The search covers 13 crystals with the rock-salt structure, of which one with a mean nearest-neighbour distance of 2.168 Å, to within 0.040 Å, is required. Each candidate is calculated individually with PBEsol in VASP.

Each candidate is listed below with its mean atomic mass, which does not need to be calculated.

```
candidate  mean atomic mass (u)
TbBi                        184
ZrGe                         82
YZn                          77
HoN                          89
FeAs                         65
TbS                          95
MoN                          55
NiSb                         90
GdBi                        183
NiS                          45
WC                           98
ScBi                        127
CeC                          76
```

For crystals with the rock-salt structure, earlier results suggest that a higher mean atomic mass usually accompanies a larger mean nearest-neighbour distance, and the candidates are chosen with this in mind.

1. The first calculation, for TbBi, gives a mean nearest-neighbour distance of 3.139 Å.
2. Since the value exceeds the target, the next candidate should have a lower mean atomic mass. The choice falls on MoN (55 u), which gives 2.147 Å.

This crystal thus satisfies the criterion, and the search ends here.